# Screening crystals that contain yttrium by volume per atom

The search covers 11 crystals that contain yttrium and seeks a volume per atom of 19.247 Å³, within 0.300 Å³, using SevenNet-l3i5 in SevenNet for one candidate after another.

For every candidate, the mean atomic mass is already known and appears in the table.

| candidate | structure | mean atomic mass (u) |
|---|---|---|
| YGaInN3 | I4mm | 53 |
| YIn2N3 | Immm | 60 |
| Y2Sc3GaN6 | P3m1 | 39 |
| Y4AlInN6 | Pmmm | 48 |
| La3YO6 | Pm | 60 |
| RbYS2 | R-3m | 60 |
| YGaRu3Bi | P-6m2 | 112 |
| YInSi2O7 | C2 | 34 |
| LuYIr6B3C | P-6m2 | 122 |
| YSc2N3 | P-3m1 | 37 |
| LuYSiGeO7 | P1 | 43 |

In earlier results for crystals that contain yttrium, the volume per atom is mostly larger when the mean atomic mass is higher. The candidates are chosen with this in mind.

The first result, for Y2Sc3GaN6, is 12.323 Å³. Since the value lies below the target, the search picks YIn2N3, whose mean atomic mass of 60 u is higher. It gives 13.656 Å³. Too low. A candidate with a higher mean atomic mass follows, namely YGaRu3Bi at 112 u, and yields 19.217 Å³. YGaRu3Bi meets the target with 19.217 Å³, after three runs.